In this example, runs with PET-OMAD-S in UPET are made at different settings of biaxial strain in the (0001) plane until the volume per atom of Al3Pd3PtGe (R3) lies within 0.020 Å³ of 14.561 Å³. Calculations are available only at the following settings: -0.8, 0, +0.8 and +1.6 %.

The search starts at 0 %. The result there is 14.445 Å³. The value so far is too low. Since stretching a crystal usually gives it more volume, the next setting is +0.8 %, which gives 14.574 Å³. Since this value is within the tolerance, no further run is needed. In total, the search took two runs.